Selecting among films that contain oxygen by ionisation energy

Which of the 14 films that contain oxygen has an ionisation energy of 7.9 eV? A result within 0.2 eV is accepted, and the ionisation energy is obtained for each candidate separately from PBEsol calculations in the unnamed plane-wave code. The table below lists the mean nearest-neighbour distance of the candidates, taken from earlier calculations.

```
candidate       crystal structure                     film  mean nearest-neighbour distance (Å)
NiWO4(001)                   P2/c                    9.8 Å                                 1.85
GeO2(0001)                 P3_221                   19.0 Å                                 1.75
MgZn2CuO4(110)                  –   8 Å, Mg at the surface                                 1.93
Zr5Se2O8(101)                   –  15 Å, Se at the surface                                 2.18
ThSO(100)                  P4/nmm                    7.9 Å                                 2.46
TiWO4(100)                   Imm2                    6.0 Å                                 1.83
NbAlO4(010)                  Pbcn                   11.3 Å                                 1.83
Mg4ZnO5(010)                 Immm                    8.4 Å                                 2.10
TaAlO4(010)                  Pbcn                   11.3 Å                                 1.84
HfSiO4(100)                Pmn2_1                    8.9 Å                                 1.79
YNbO4(010)                   C2/c                   16.4 Å                                 1.93
LaBiTe2O(110)              P4/nmm                    8.5 Å                                 2.63
Ba2Cu2O3(100)                   –  13 Å, Ba at the surface                                 1.97
InCuO2(11-20)                 R3m                    6.9 Å                                 1.95
```

The selection is guided by earlier results for films that contain oxygen, in which a larger mean nearest-neighbour distance mostly accompanies a lower ionisation energy.

The first candidate chosen is GeO2(0001). Its ionisation energy is calculated as 8.3 eV. A value above the target calls for a crystal with a larger mean nearest-neighbour distance. The choice falls on TiWO4(100) (1.83 Å), which yields 4.0 eV. The linear estimate from the last two results is a mean nearest-neighbour distance of about 1.76 Å. Since HfSiO4(100), at 1.79 Å, is the closest candidate remaining, it is calculated next, giving 5.7 eV. On the basis of the results obtained and the rule used to guide the search, the required crystal is expected to have a mean nearest-neighbour distance between 1.75 Å and 1.79 Å. None of the candidates not yet calculated falls within this interval. The closest value found is that of GeO2(0001), 8.3 eV, and the search is therefore ended after three runs.